# Setting the pressure to obtain a target effective hole mass for TlPbI3 (cubic perovskite)

We want to know the pressure for which the effective hole mass of TlPbI3 (cubic perovskite) comes to 0.117 mₑ within 0.010 mₑ. Calculations with PBE, carried out in GPAW, will tell us. Only 0, 2, 4 and 6 GPa are available as settings for the runs, and any answer must be chosen from among them.

At 6 GPa, where we start, the calculation gives 0.033 mₑ.

Run one took an extreme setting and fell short. Settings on one side are all that is left. Trying 2 GPa gives 0.087 mₑ.

If we draw a straight line through the two most recent results, it meets the target near -0.2 GPa. We therefore run at 0 GPa, the closest setting we can use, and get 0.135 mₑ.

At this point the search stops without success: the settings 0 GPa and 2 GPa are adjacent, their results bracket the target of 0.117 mₑ, and both lie outside the tolerance. The nearest result belongs to 0 GPa and is 0.135 mₑ. A straight line through the two points crosses the target near 0.7 GPa.